Using PBE in VASP, we look for the thickness of a hydrogen-capped film with (001) faces that brings the ionisation energy of Ge (diamond) to 4.599 eV, within 0.030 eV. You may choose only among 5.8, 8.6, 11.5 and 14.4 Å, since no other settings can be run.

As a starting point, we take 11.5 Å. The result is 4.685 eV.
That is too high. To find out which way to move, a second run at 5.8 Å is needed. It gives 5.151 eV.
Since the last step went the wrong way, the next run is at 14.4 Å, on the other side. The result is 4.583 eV.
Since this is close enough to 4.599 eV, the search is complete.

The table below lists all the runs described above, in the order in which they were carried out.

| thickness (Å) | ionisation energy (eV) |
|---|---|
| 11.5 | 4.685 |
| 5.8 | 5.151 |
| 14.4 | 4.583 |